Goal: find the biaxial strain in the (0001) plane at which the strain normal to the plane of Zr2Hf3Se7S3 (P3m1) reaches -0.632 %, within 0.080 %. We run rVV10 calculations in the unnamed plane-wave code. The setup allows runs at -1.5, -0.75, +0.75 and +1.5 % and at no other settings.

At -1.5 % the calculation returns 0.764 %. We know that a crystal that is stretched in a plane usually gets thinner across it. With the value too high, the next setting is -0.75 %, and it returns 0.343 %. The linear estimate from the last two runs points to +0.99 %. We run at +0.75 %, the closest setting we have, and get -0.421 %. We fit a straight line to the last two runs, which hits the target near +1.16 %. The run at +1.5 %, closest to that, gives -0.824 %. Neither +0.75 % nor +1.5 % gives a result within the tolerance of the target value, although -0.632 % lies between them and the two settings are neighbours. +1.5 % is closer, at -0.824 %. Drawing a straight line between the two results, the target falls at about +1.14 %.